The goal: among 9 crystals of two elements, find a volume per atom of 35.8 Å³. Within 1.0 Å³ is fine. The volume per atom comes from PBE+SOC, run in ABINIT 10.8.3, candidate by candidate.

The table lists the mean atomic mass for each candidate. We have those numbers already.

| candidate | mean atomic mass (u) |
|---|---|
| OsSi (CsCl type) | 109 |
| GaP (zinc blende) | 50 |
| PbSe (rock salt) | 143 |
| PbS (rock salt) | 120 |
| BaTe (rock salt) | 132 |
| InP (zinc blende) | 73 |
| CsBr (CsCl type) | 106 |
| RhH (rock salt) | 52 |
| PbTe (rock salt) | 167 |

In crystals of two elements, earlier results link the two. A higher mean atomic mass mostly means a larger volume per atom. We let that steer the choice.

We start with PbS. Its volume per atom comes out at 26.9 Å³. Too low. So next we want a higher mean atomic mass. That's PbSe, at 143 u. It gives 29.8 Å³. That's below the target. We go for a higher mean atomic mass: PbTe, with 167 u. Result: 35.4 Å³. That is within the tolerance of the target. So we have found it, after three runs.